Which of 13 crystals that contain zinc has a band gap of 2.721 eV, within 0.100 eV? We calculate the band gap for one candidate at a time, using HSE06 in the unnamed code. Before these calculations, each structure had been relaxed with PBEsol. The mean atomic mass is already known for every candidate. It is listed below.

| candidate | mean atomic mass (u) |
|---|---|
| ZnSiO3 (Cm) | 28 |
| ZnSn5O6 (Cm) | 63 |
| ZnPbTeSe (R3m) | 120 |
| Ba2Zn3As2O2 (I4/mmm) | 73 |
| Mg2ZnHg3O6 (C2/m) | 68 |
| Sr2ZnH6 (I4/mmm) | 27 |
| Sr2Zn3As2O2 (I4/mmm) | 61 |
| MgZn7O8 (Amm2) | 38 |
| Zn2As2O7 (C2/m) | 36 |
| MnZnNiRh (Pmmm) | 70 |
| MgZnO2 (Pmn2_1) | 30 |
| Zn3SnO4 (P4/mmm) | 47 |
| ScZn2Te3H (P-6m2) | 80 |

We can make use of earlier results for crystals that contain zinc. In those, the mean atomic mass and the band gap mostly move in opposite directions, so a higher mean atomic mass points to a smaller band gap.

First in line is ScZn2Te3H. The calculated band gap is 0.000 eV. The value is below the target. We therefore choose MgZnO2, which has a lower mean atomic mass of 30 u, and obtain 3.489 eV. A straight line through the last two results puts the target at a mean atomic mass of about 41 u. Of the crystals left, MgZn7O8 comes nearest, with 38 u. It gives 2.664 eV. This is within the tolerance of the target, so this crystal is the one we were looking for.